**Identifying a crystal with a chosen surface energy among films with (10-10) faces**

Among 9 films with (10-10) faces, the aim is a surface energy of 0.979 J/m² (tolerance 0.050 J/m²). Candidates are calculated one by one using CHGNet 0.3.0 in the chgnet package. Previous calculations provide the following values of mean nearest-neighbour distance for the candidates:

<table>
<tr><th>candidate</th><th>crystal structure</th><th>film</th><th>mean nearest-neighbour distance (Å)</th></tr>
<tr><td>HfFeGe(10-10)</td><td>P-62m</td><td>5.6 Å</td><td>2.505</td></tr>
<tr><td>BaMoS3(10-10)</td><td>P6_3/mmc</td><td>11.5 Å</td><td>2.605</td></tr>
<tr><td>MgZnSe2(10-10)</td><td>P6_3mc</td><td>3.6 Å</td><td>2.434</td></tr>
<tr><td>Cd6TeSe2S3(10-10)</td><td>P31m</td><td>19.5 Å</td><td>2.590</td></tr>
<tr><td>KAu2(10-10)</td><td>P6_3/mmc</td><td>5.0 Å</td><td>2.981</td></tr>
<tr><td>AlN(10-10)</td><td>P6_3/mmc</td><td>5.7 Å</td><td>1.871</td></tr>
<tr><td>FeSe(10-10)</td><td>NiAs type</td><td>6.6 Å</td><td>2.474</td></tr>
<tr><td>Al2GaB3P3N3(10-10)</td><td>P31m</td><td>4.8 Å</td><td>1.710</td></tr>
<tr><td>ZrN(10-10)</td><td>NiAs type</td><td>5.5 Å</td><td>2.238</td></tr>
</table>

The choice of the next candidate follows a trend seen in earlier results for films with (10-10) faces: a larger mean nearest-neighbour distance mostly accompanies a lower surface energy.

We start with BaMoS3(10-10), which gives 0.077 J/m².

The value is too low. Next comes ZrN(10-10), with a smaller mean nearest-neighbour distance of 2.238 Å, giving 0.916 J/m².

Too low: the next candidate needs a smaller mean nearest-neighbour distance. AlN(10-10), at 1.871 Å, yields 1.367 J/m².

The search ends without a match. The results so far and the guiding rule place the wanted crystal at a mean nearest-neighbour distance between 1.871 Å and 2.238 Å, yet no untried candidate lies in that interval. The closest result, 0.916 J/m², belongs to ZrN(10-10).